## Strain along [001] under uniaxial stress required for a chosen transverse strain in InCuW2O8 (P2)

We looked for the strain along [001] under uniaxial stress that brings the transverse strain of InCuW2O8 (P2) to −0.43 % (tolerance 0.08 %), calculating with PET-OMAD-S+D3(BJ) in UPET 0.3.1. The settings open to us are limited to -2, -1, +1 and +2 %.

The first run, at −2 %, gives 0.79 %.

A crystal that is stretched in one direction usually shrinks across it, as is well established. With the value too high, the search moves to −1 % and obtains 0.39 %.

From the last two runs, a linear estimate gives roughly +1.0 %. The run at +1 %, the closest available, yields −0.38 %.

This is close enough to −0.43 %, and the search ends after three runs.